Finding the biaxial strain in its plane that gives Sn4SeS3 (single layer) a target film height

For Sn4SeS3 (single layer), the biaxial strain in its plane is varied until the film height reaches 8.33 Å within 0.01 Å. Each run is a PBEsol calculation in Quantum ESPRESSO 7.5. Results are available for 0, +0.75, +1.5 and +2.25 %, and nowhere in between.

Starting at +0.75 % gives a value of 8.30 Å. The value is below the target. With only one run, the direction is not yet known, so 0 % is tried next and gives 8.33 Å. Since this lies within the tolerance of the target, no further runs are needed.